**Finding the thickness of a film with (11-20) faces that gives BeSe (wurtzite) a set band gap**

The task: find the thickness of a film with (11-20) faces that gives BeSe (wurtzite) a band gap of 3.13 eV, within 0.01 eV. We calculate with PBE in GPAW. We can run the calculation only at 3.7, 7.3, 11 and 14.6 Å.

The search starts at 14.6 Å, with a result of 3.10 eV. With the first run placed at the extreme end of the range and its result too low, the search could only move in one direction. 7.3 Å was therefore tried next, giving 3.22 eV.

The target lies between the results at 7.3 Å and 14.6 Å. So we try 11 Å, between the two. It gives 3.13 eV. The result is within the tolerance, so no further run is needed.